Finding the pressure that gives Bi2SO2 (Pnnm) the wanted electronic permittivity

At which pressure does the electronic permittivity of Bi2SO2 (Pnnm) reach 9.718, within 0.010? We answer this with calculations using r2SCAN in the unnamed plane-wave code. For this question, the runs are limited to 0, 4, 8, 12 and 16 GPa. Other settings cannot be computed here.

We start at 8 GPa and get 9.744. That is too high, and one run alone does not tell us which way to go, so we make a second run at 12 GPa. It gives 9.795. Since the value moved away from the target, the next run is at 4 GPa instead, on the other side. It gives 9.720. Good, that lies within the tolerance of the target value. The search ends here.

The runs described so far are gathered in the table below, from first to last.

| pressure (GPa) | electronic relative permittivity |
|---|---|
| 8 | 9.744 |
| 12 | 9.795 |
| 4 | 9.720 |